Target: an in-plane stress of -0.514 GPa for GeSnTeSe (Pmc2_1), within 0.090 GPa. Calculations with rev-vdW-DF2 in VASP search over biaxial strain in the (100) plane. Available settings for runs: -2, -1, +1 and +2 %, and none in between.

At +2 %, the result is 0.800 GPa.
It is known that more stretching needs more tensile stress. With the current value too high, the next setting is +1 %, giving 0.448 GPa.
A linear estimate from the last two runs puts the target near -1.7 %. The closest setting, -2 %, yields -1.065 GPa.
The last two runs, joined by a straight line, point to about -0.9 %. -1 % is the closest available and gives -0.476 GPa.
This is within tolerance of the target, -0.514 GPa, and the search ends after four runs.